**Candidate search for a specified density among crystals that contain boron**

Calculations with LDA in CP2K were run on one candidate at a time to find which of 13 crystals that contain boron had a density of 4.77 g/cm³, within 0.10 g/cm³. Values of mean atomic mass, available in advance for all candidates, are listed here.

| candidate | structure | mean atomic mass (u) |
|---|---|---|
| AlB5P6 | Amm2 | 22.24 |
| AlInBN3 | P3m1 | 32.44 |
| B3SbN2 | P-6m2 | 30.37 |
| AlBN2 | R-3m | 16.45 |
| Ga2B3SbAs6 | P3m1 | 61.93 |
| Al2GaB3P6 | P3m1 | 28.50 |
| ScBSe3 | R-3c | 58.54 |
| Al2GaB3P3N3 | P-62m | 24.25 |
| AlB2P3 | Fmm2 | 23.59 |
| Ga2B2AsN3 | P-6m2 | 34.75 |
| Ga3BP3N | Cm | 40.86 |
| Ti2B | Fd-3m | 35.51 |
| YScB2O6 | R-3 | 25.15 |

In earlier results for crystals that contain boron, a higher density was mostly found where the mean atomic mass was higher. This trend guided the search.

Starting with Al2GaB3P3N3, the result was 2.83 g/cm³. Being too low, the value called for a crystal with a higher mean atomic mass. Ga3BP3N, at 40.86 u, was chosen and gave 4.41 g/cm³. The value was too low. The search moved to a higher mean atomic mass with ScBSe3 (58.54 u), which gave 4.58 g/cm³. The result was below the target, so the next candidate had a higher mean atomic mass. This was Ga2B3SbAs6 (61.93 u), which gave 6.12 g/cm³. The search ended without a match. Based on the results so far and the rule that guided the search, the wanted crystal was expected to have a mean atomic mass between 58.54 u and 61.93 u, but none of the untried candidates fell in that range. The closest result was that of ScBSe3, at 4.58 g/cm³.